Searching among crystals of three elements for a chosen net spin moment per atom

The question here is which of 12 crystals of three elements has a net spin moment per atom of 0.666 μB, within 0.060 μB. The net spin moment per atom is calculated with revPBE in GPAW 26.7.0, one candidate at a time. The crystal structures had been relaxed beforehand with PBE. We begin from the density of states near the Fermi level of each candidate, known from earlier calculations and shown in the table below.

\begin{tabular}{lrr}
\hline
candidate & structure & DOS within 0.2 eV of the Fermi level (states/eV per atom) \\
\hline
CrTlS2 & R3m & 0.4 \\
Fe6CoPt & P4/mmm & 0.6 \\
Ti2MnOs & Heusler & 0.7 \\
Hf2TiSe6 & Immm & 0.5 \\
MnCrP2 & P-3m1 & 0.6 \\
MnCrO4 & Cmmm & 0.3 \\
FeCoB2 & Amm2 & 0.6 \\
MnCoPd2 & Pmmm & 0.8 \\
Co2AgIr & P3m1 & 0.9 \\
FeRh2Sb & I4/mmm & 0.7 \\
AlFe2Co & P4/mmm & 0.8 \\
TiCoCu2 & Pmmm & 0.6 \\
\hline
\end{tabular}

Earlier results help here. Among crystals of three elements, those whose density of states near the Fermi level is higher mostly have a net spin moment per atom that is larger, and this guides the choice.

1. The search opens with Co2AgIr, whose net spin moment per atom is 0.932 μB.
2. The value lies above the target, so the next candidate should have a lower density of states near the Fermi level. We choose MnCoPd2 (0.8 states/eV per atom) and obtain 1.591 μB.
3. With MnCoPd2 the result moved away from the target, so the density of states near the Fermi level does not account for everything. Since the result is too high, we move to Fe6CoPt, whose density of states near the Fermi level of 0.6 states/eV per atom is lower. Its result is 2.283 μB.
4. The result for Fe6CoPt moved away from the target, against the rule of thumb, so the density of states near the Fermi level is evidently not all that matters. Being above the target, this points to a lower density of states near the Fermi level, so we try MnCrO4 at 0.3 states/eV per atom. It yields 0.157 μB.
5. A linear estimate from the last two results suggests a density of states near the Fermi level near 0.4 states/eV per atom. The closest remaining candidate is CrTlS2, at 0.4 states/eV per atom, which yields 0.707 μB.

This is the crystal we wanted, and the search ended after five runs.